We wanted to find the biaxial strain in the (001) plane at which Al2GaAs2P (Cm) had a band gap of 1.21 eV, give or take 0.02 eV. For that we ran PBEsol in Quantum ESPRESSO 7.5. Only the settings -2.25, -1.5, -0.75 and 0 % are admissible for the calculations.

To begin with we ran at -2.25 %, and the result was 1.08 eV. That first run, at the outermost setting, gave a value that was too low. Nothing lay past it, so we went the other way to -0.75 %, and the result was 1.24 eV.

We had the target bracketed by -2.25 % and -0.75 %, so we picked -1.5 % from the range between them and got 1.16 eV. In the end no setting worked. The target of 1.21 eV lay between the results for -1.5 % and -0.75 %, which were neighbours, but neither result fell within the tolerance. The closer one was -0.75 %, with 1.24 eV. A straight line between the two results reached the target at about -1.03 %.